We sought the biaxial strain in the (0001) plane at which the volume per atom of GaAlN2 (P3m1) reaches 11.105 Å³, within 0.020 Å³, using PBE calculations in VASP. Runs are available at -1, -0.5, 0, +0.5 and +1 % and at no other settings.

We began at 0 %, which yields 11.200 Å³. Given that stretching a crystal usually gives it more volume, and that the value found so far is too high, the search continues at −0.5 %. The result there is 11.105 Å³. As this falls within the tolerance, the search stops, having taken two runs in total.